**On the biaxial strain in the (001) plane required for a given band gap of Na4Br3Cl (Pm-3m)**

Calculations with SCAN, performed in VASP, are used to determine the biaxial strain in the (001) plane at which Na4Br3Cl (Pm-3m) attains a band gap of 5.328 eV, to within 0.010 eV. The set of settings at which calculations were possible is limited to -1, 0, +1 and +2 %.

The starting point is 0 %, for which the calculation returns 5.244 eV. This falls below the target. A second calculation, at +1 %, is needed to determine the direction of change, and it gives 5.175 eV.

The last two results, joined by a straight line, indicate a setting of about -1.2 %. The next run uses the closest available value, -1 %, and gives 5.324 eV. This lies within the tolerance around the target of 5.328 eV, and the search ends after three runs.